Adjustment of share of Sn replaced by Si to reach a target density in Ge3Sn3N8 (P-6)

For Ge3Sn3N8 (P-6), the share of Sn replaced by Si is sought at which the density equals 4.7 g/cm³ within a tolerance of 0.1 g/cm³. The density is calculated with PET-OMat-S using UPET. Calculations are available only at 0, 33.3, 66.7 and 100 %.

Starting at 33.3 %, the calculation gives 5.2 g/cm³. The value is higher than the target. To establish which way to proceed, a second calculation is performed at 100 %, which yields 4.2 g/cm³. A straight line through the two most recent results suggests the target near 67 %. The closest available setting is at 66.7 %, and there the value is 4.7 g/cm³. With this result inside the tolerance, the search is complete after three runs.

For reference, all runs are collected in the table below in chronological order.

```
share replaced (%)	density (g/cm³)
33.3	5.2
100	4.2
66.7	4.7
```